Question: which of 8 crystals of space group R3 has a band gap of 1.81 eV, within 0.20 eV? We calculate the band gap with LDA in Quantum ESPRESSO 7.5, one candidate at a time. The crystal structures were relaxed beforehand with PBE, a different method from the one used here. The mean atomic mass is known for all candidates. Here it is:

| candidate | mean atomic mass (u) |
|---|---|
| ScAl2InO6 | 31.0 |
| CoIrW3Mo3 | 136.3 |
| MgCdPb2O6 | 64.7 |
| Na3TaH6O7 | 21.6 |
| Na3VH6O7 | 14.0 |
| Na3NbH6O7 | 16.5 |
| Na3PH6O7 | 12.8 |
| NaTaAgSbO6 | 53.0 |

The choice is guided by earlier results for crystals of space group R3, in which a higher mean atomic mass mostly meant a smaller band gap. First candidate: Na3VH6O7. Its band gap comes out at 3.86 eV. Too high, so we go to a higher mean atomic mass: MgCdPb2O6 (64.7 u), which gives 0.21 eV. A straight line through the last two results puts the target at a mean atomic mass of about 42.5 u. Of the candidates left, NaTaAgSbO6 comes nearest, at 53.0 u, and gives 1.81 eV. That settles it. This crystal is the one looked for.